**Finding the biaxial strain in the (001) plane at which Ga3AlAs4 (P-4m2) reaches a target maximum zone-centre phonon frequency without LO shift**

This section seeks the biaxial strain in the (001) plane that brings the maximum zone-centre phonon frequency without LO shift of Ga3AlAs4 (P-4m2) to 358 cm⁻¹, within 1 cm⁻¹. The calculations are done with PET-OMat-S in UPET. Only the settings -1, 0, +1 and +2 % were available for the runs.

With 0 % as the first setting, the result is 366 cm⁻¹.
Since the value is too high and one run alone cannot show the direction, a second run follows at -1 %, giving 372 cm⁻¹.
A straight line through the last two runs reaches the target at about +1.3 %. The nearest available setting is +1 %, and it gives 360 cm⁻¹.
The direction was right but the step too small, so the run continues further at +2 %, which yields 354 cm⁻¹.
No setting reaches the target. The neighbouring settings +1 % and +2 % give results on either side of 358 cm⁻¹, but neither lies within the tolerance. The closer of the two is +1 %, with 360 cm⁻¹. A straight line between the two results reaches the target at about +1.3 %.